**W2Te2SeS (P3m1): adjusting biaxial strain in the (0001) plane to reach a given in-plane stress**

We looked for the biaxial strain in the (0001) plane that brings the in-plane stress of W2Te2SeS (P3m1) to −6.8 GPa (tolerance 0.6 GPa), calculating with rev-vdW-DF2 in VASP. Only -3, -1.5, +1.5 and +3 % can be used as settings for the runs.

At −1.5 % the result is −3.2 GPa. At this stage the value is too high. Given that more stretching needs more tensile stress, the next setting is −3 %, at −6.8 GPa. Close enough to −6.8 GPa, so the search is complete.